The task is to pick out, from 13 crystals that contain arsenic, one that has a formation energy of -0.0841 eV/atom within 0.0100 eV/atom. We calculate the formation energy for a single candidate at a time with PBEsol, run in Quantum ESPRESSO.

Before calculating anything, we collect the known mean atomic mass of every candidate in a table.

```
candidate       structure  mean atomic mass (u)
AlGa2As2P            Imm2                    58
Al3Sb2As            I-4m2                    67
Al4In3As6N            R3m                    65
CrSbAsO6             P312                    38
AlGa2As2N            Imm2                    55
Ga6As4PN             Pmm2                    64
Ga2In3As4P            R3m                    81
Al4Sb3As              R3m                    69
AlAs          zinc blende                    51
Ga2In2SbAsP2         P3m1                    78
In5Sb3AsP             R3m                   105
GaIn5Sb3AsP2           Pm                    95
Al3GaIn3As7           R3m                    73
```

A helpful pattern comes from earlier results for crystals that contain arsenic: when the mean atomic mass is higher, the formation energy is mostly higher too. We use this to decide where to look.

For Ga2In2SbAsP2, the first candidate, the result is -0.1498 eV/atom.

That falls short of the target, so we move to a higher mean atomic mass and calculate GaIn5Sb3AsP2 (95 u). The result is -0.0996 eV/atom.

A linear estimate from the last two results gives a mean atomic mass of about 100 u. The closest remaining candidate is In5Sb3AsP, at 105 u. The result is -0.0867 eV/atom.

That is close enough to -0.0841 eV/atom, which makes this crystal the one we wanted. We needed three runs to find it.